Which of the crystals that contain cadmium has the transverse speed of sound we need

Which of these 15 crystals that contain cadmium has a transverse speed of sound of 2.88 km/s, to within 0.06 km/s? We work through them one at a time with PBEsol in VASP. From earlier calculations we already know the mean nearest-neighbour distance of every candidate. Here they are:

```
candidate	mean nearest-neighbour distance (Å)
Y2CdHg (P4/mmm)	3.18
Cd3Te2Se (I-4m2)	2.73
CdCuAgSiS4 (I-4)	2.26
Cd4SO3 (Pm-3m)	2.45
Mg3CdTe4 (Cm)	2.79
Cd3HgTeSe3 (P3m1)	2.67
Cd3Hg3Se5S (P3m1)	2.62
MgZnCd2S4 (R3m)	2.42
TlCdSbS (R3m)	2.67
Mg2CdC3N6 (C2/m)	1.49
ZnBeCdSe3 (P3m1)	2.36
ZnCdNiSn (P3m1)	2.52
CsCdBr3 (cubic perovskite)	2.97
Cd3HgSe4 (P-43m)	2.64
CdSnO3 (R3c)	2.09
```

Earlier results tell us that for crystals that contain cadmium, the transverse speed of sound is mostly lower when the mean nearest-neighbour distance is larger. That guides the choice here. We start with Cd3HgSe4, which gives 1.56 km/s. Below target, so we go to Mg2CdC3N6, whose mean nearest-neighbour distance is smaller at 1.49 Å. Result: 2.87 km/s. This is within the tolerance, so the search ends with this crystal after two runs.